Biaxial strain in the (111) plane needed for a chosen volume per atom in ZnS (zinc blende)

The aim here is to find the biaxial strain in the (111) plane at which ZnS (zinc blende) has a volume per atom of 19.99 Å³, to within 0.04 Å³. The runs were done with Stillinger-Weber in LAMMPS. Bear in mind that we can only look at -2, -1, 0, +1 and +2 %, since those are the settings for which runs can be done here.

A first calculation at 0 % yields 19.75 Å³. The value so far is too low. Since stretching a crystal usually gives it more volume, the next setting to try is +2 %, which gives 20.10 Å³. From the last two runs, a linear estimate places the target at about +1.4 %. At +1 %, the closest available setting, the result is 19.92 Å³. Here the available settings are simply too coarse. The target of 19.99 Å³ falls between neighbouring settings +1 % and +2 %, and neither result is within the tolerance. Interpolating in a straight line gives about +1.4 %. The closest actual result is 19.92 Å³, for +1 %.